To find the pressure at which In2SbBr (P-6m2) has a volume per atom of 25.0 Å³ within 0.2 Å³, runs at several settings are calculated with PBE+D3(BJ) in VASP. Calculations are available only at 0, 1, 2, 3 and 4 GPa.

The calculation at 0 GPa, the first in the series, gives 40.8 Å³. So far the value is too high. It is known that pressure lowers the volume per atom, and this points to 1 GPa as the next setting. The calculation there gives 28.8 Å³. Going further in the same direction, the next run is at 3 GPa, which gives 25.4 Å³. That moved toward the target without reaching it. The next run goes further, to 4 GPa, and gives 24.9 Å³. That is close enough to the target of 25.0 Å³, and the search stops here.

The following table gives every run mentioned above, listed in the order they were made.

| pressure (GPa) | volume per atom (Å³) |
|---|---|
| 0 | 40.8 |
| 1 | 28.8 |
| 3 | 25.4 |
| 4 | 24.9 |